## Target band gap of B3PN2 (Imm2) and the corresponding biaxial strain in the (100) plane

For B3PN2 (Imm2), the biaxial strain in the (100) plane that brings the band gap to 1.27 eV within 0.03 eV was sought through calculations with r2SCANh in VASP 6.6.1. Prior to these calculations, the structures were relaxed with PBEsol. Results can be obtained at 0, +1.2, +2.4 and +3.6 %, and at no other settings.

Initially, a value of 1.44 eV was obtained at 0 %. Since the first run, at the outermost setting, gave too high a value, only one direction was left open. Accordingly, +2.4 % was examined next, and 1.20 eV was obtained. According to a straight line through the two latest results, the target lies at about +1.7 %. At +1.2 %, the nearest possible setting, 1.33 eV was obtained. The search ended without a suitable setting. The target of 1.27 eV lies between the results for the neighbouring settings +1.2 % and +2.4 %, but neither is within the tolerance. The closer of the two is +1.2 %, with 1.33 eV, and a straight line between the two results reaches the target at about +1.8 %.